To determine the biaxial strain in the (0001) plane at which WTeS (R3m) attains a density of 9.059 g/cm³, within 0.009 g/cm³, a series of PET-MAD-S 1.6+D3(BJ) calculations was carried out in UPET. Only the settings -1.5, -1, -0.5 and 0 % can be examined, as the runs are restricted to these values.

Starting at 0 %, the calculation gives 9.001 g/cm³. It is known that stretching a crystal usually lowers its density. As the result so far was too low, the search continued with -0.5 %, yielding 9.059 g/cm³. This lies within the tolerance, and the search ended there.